I want the biaxial strain in the (0001) plane at which Al2O3 (R-3c) has a minimum optical phonon frequency of 278.2 cm⁻¹, to within 0.9 cm⁻¹. The runs are PET-OMat-S calculations in UPET 0.3.1. I can only run the calculations at -0.75, 0, +0.75 and +1.5 %.

Run 1, at 0 %, gives 290.7 cm⁻¹. That is too high, and one run does not tell me which way to move, so I try -0.75 % next. It gives 296.0 cm⁻¹. From a straight line through the last two runs the target should lie at about +1.77 %. At +1.5 %, the closest I can use, I get 278.2 cm⁻¹. Done: +1.5 % gives 278.2 cm⁻¹, close enough to 278.2 cm⁻¹. Total: three runs.